Choosing among crystals that contain barium to match a set Debye temperature

We want to find, among 12 crystals that contain barium, one with a Debye temperature of 205.6 K, give or take 10.0 K. Candidates are calculated one after another with HSE06 in the unnamed code.

From previous calculations, the volume per atom of each candidate is as follows.

```
candidate             volume per atom (Å³)
Ba2TiTaO6 (Fm-3m)                     13.1
BaSrO2 (P-6m2)                        18.6
KBaV2O6 (Fm-3m)                       11.3
BaMgAl3 (I-4m2)                       25.1
BaMgGa3 (I-4m2)                       23.9
KBaTa2O6 (Fm-3m)                      13.1
BaSr3Sb2O (I4mm)                      32.0
BaSr3CaO5 (Cm)                        17.3
BaSrZrPdO6 (F-43m)                    13.2
BaAsF (Cmcm)                          24.3
Ba2AgSbO6 (I4/m)                      14.5
Ba2SrCaLi4Bi4 (C2/m)                  30.2
```

Earlier results for crystals that contain barium show that those with a larger volume per atom mostly have a lower Debye temperature, which guides the choice.

1. We start with KBaTa2O6, which gives 539.5 K.
2. Too high, then, so we look for a larger volume per atom and pick Ba2SrCaLi4Bi4 (30.2 Å³). The result is 212.4 K.

This is the crystal we were looking for, so the search ends here.